Looking through crystals that contain aluminium for a crystal with a given mean nearest-neighbour distance

Which of 14 crystals that contain aluminium has a mean nearest-neighbour distance of 2.74 Å, within 0.03 Å? We calculate the mean nearest-neighbour distance one candidate at a time with OFR2 in VASP 6.6.1.

For every candidate, the mean atomic mass is already known and listed here.

| candidate | structure | mean atomic mass (u) |
|---|---|---|
| AlGaAg2O4 | P-6m2 | 47.1 |
| Ba2Al3FeO8 | P3 | 38.5 |
| LuYAl2O6 | P4/mmm | 41.4 |
| AlRh7 | Fm-3m | 93.4 |
| AlRu | CsCl type | 64.0 |
| Al2SbAs | P-6m2 | 62.7 |
| AlAgS2 | I-42d | 49.7 |
| Al2SbAs | P4/mmm | 62.7 |
| AlGaAg2S4 | I-4 | 55.1 |
| TiAl5Ir | P4/mmm | 53.6 |
| Al2Ni | I4/mcm | 37.6 |
| BaAl2AuGe | I4mm | 92.2 |
| AlAs | NiAs type | 51.0 |
| AlGaSbAs | R3m | 73.3 |

Among crystals that contain aluminium, a higher mean atomic mass has mostly gone with a larger mean nearest-neighbour distance in earlier results, which helps us decide what to try. The search begins with TiAl5Ir, which gives 2.58 Å. We need to go up, so we try a higher mean atomic mass: Al2SbAs (P4/mmm) at 62.7 u, which gives 2.75 Å. With this result within the tolerance, we have found our crystal after two runs in total.